Question: which pressure gives TiVGe2 (Pmmm) a density of 6.670 g/cm³, within 0.020 g/cm³? It is answered by runs with PET-OMat-S in UPET. Runs can be done only at 0, 1.5, 3, 4.5 and 6 GPa.

Run one is made at 0 GPa and gives 6.589 g/cm³. Known from physics: pressure raises the density. With the current value too low, the search moves to 1.5 GPa and obtains 6.665 g/cm³. That result is close enough to the target of 6.670 g/cm³, and the search stops after two runs.